This entry determines, by HSE06@PBE calculations in GPAW 26.7.0, the biaxial strain in its plane at which BiCl3 (single layer) attains a minimum direct gap of 4.19 eV within 0.02 eV. The structures used here had been relaxed beforehand with PBEsol, not with the method of the calculations themselves. I can only run calculations at the following settings: -2.4, -1.2, 0, +1.2 and +2.4 %.

The first run, at +1.2 %, gives 4.27 eV. Too high. To find the direction I need a second point, and at +2.4 % I obtain 4.18 eV. This meets the target of 4.19 eV within the tolerance, so no further run is needed. Exactly 4.19 eV would, by interpolation between the runs, lie at about +2.27 %.